Volume per atom across crystals that contain silver: a screening study

One candidate at a time, the volume per atom of 14 crystals that contain silver is calculated with r2SCAN in VASP 6.6.1 until one lies within 0.8 Å³ of 27.1 Å³.

Each candidate's mean atomic mass, known beforehand, appears in the table below.

| candidate | structure | mean atomic mass (u) |
|---|---|---|
| AgInTe2 | I-42d | 119.5 |
| ScAgTe2 | R-3m | 102.0 |
| AgI2 | P-4m2 | 120.6 |
| AgI | zinc blende | 117.4 |
| Nb3Ag | Cu3Au type | 96.6 |
| RbAgBr2 | R-3m | 88.3 |
| Ag2BrCl | R-3m | 82.8 |
| Ag2IBr | P4/mmm | 105.6 |
| NbAg3 | I4/mmm | 104.1 |
| Ti3AgN | Pm-3m | 53.1 |
| AgI | rock salt | 117.4 |
| TlAgS2 | P3m1 | 94.1 |
| Al3Ag | Cu3Au type | 47.2 |
| Ag2HgSiSe4 | I-4 | 95.0 |

The choice draws on earlier results for crystals that contain silver: those with a higher mean atomic mass mostly show a larger volume per atom.

1. First in line is TlAgS2, whose volume per atom is 25.9 Å³.
2. With the result too low, Nb3Ag is chosen for its higher mean atomic mass of 96.6 u. It yields 17.8 Å³.
3. Contrary to expectation, the value for Nb3Ag is further from the target, showing that the mean atomic mass is not the only factor. The search continues from here. Since the result is below the target, the next candidate has a higher mean atomic mass. The choice is AgInTe2 (119.5 u), which gives 34.0 Å³.
4. Linear estimation from the last two results suggests a mean atomic mass of about 109.7 u. With 105.6 u, Ag2IBr is the nearest candidate left. It yields 26.6 Å³.

That value lies close enough to 27.1 Å³, and this crystal ends the search after four runs.